# Finding the share of Se replaced by Te that gives MgSe (rock salt) the wanted Debye temperature

The question is at which share of Se replaced by Te the Debye temperature of MgSe (rock salt) reaches 355.5 K, within 5.0 K. We answer it with PET-OMat-S calculations in UPET. Runs exist for 0, 16.7, 66.7, 83.3 and 100 %. Those are the only settings we can pick from.

We start at 66.7 % and get 306.2 K. We're below the target, and from one run we can't see which way to go. The next run, at 16.7 %, gives 352.6 K. That meets the target of 355.5 K within the tolerance. The search took two runs in total.